This section determines the biaxial strain in the (0001) plane at which CrFe3Co2O8 (R-3m) has a maximum atomic spin moment of 3.454 μB, within 0.007 μB, using PBE in VASP. Calculations can only be run at -1.5, -0.75, 0, +0.75 and +1.5 %.

A first run at +0.75 % results in 3.525 μB.

The result exceeds the target. To find which way to move, a second run is made at 0 %, with 3.492 μB.

According to a straight line through the last two runs, about -0.86 % should meet the target. The run at -0.75 %, the closest setting, gives 3.455 μB.

This lies within the tolerance, and the search ends here.

Below, the runs appear in the sequence in which they were carried out.

```
strain (%),max. spin moment of an atom (μB)
0.75,3.525
0,3.492
-0.75,3.455
```